**The strain along [001] under uniaxial stress that brings B3BiO6 (C2) to a chosen density**

This search looks for the strain along [001] under uniaxial stress that gives B3BiO6 (C2) a density of 4.935 g/cm³, within 0.009 g/cm³. Each run is a calculation with PBEsol in the unnamed code. The calculations could be run only at -2.4, -1.6, -0.8 and 0 %.

A first run at −0.8 % returns 4.862 g/cm³.

The value stands too low at this point. Because stretching a crystal usually lowers its density, the right move is clear. The search goes to −2.4 %. There it finds 4.956 g/cm³.

The runs at −2.4 % and −0.8 % bracket the target. A run at −1.6 %, in between, gives 4.909 g/cm³.

No setting hits the target. The results for −2.4 % and −1.6 %, two neighbouring settings, bracket 4.935 g/cm³. Both miss by more than the tolerance. The nearest is −2.4 %, which gives 4.956 g/cm³. Drawing a straight line between the two results puts the target at roughly −2.04 %.

The table that follows sums up the runs, from first to last.

```
strain (%)  density (g/cm³)
−0.8                  4.862
−2.4                  4.956
−1.6                  4.909
```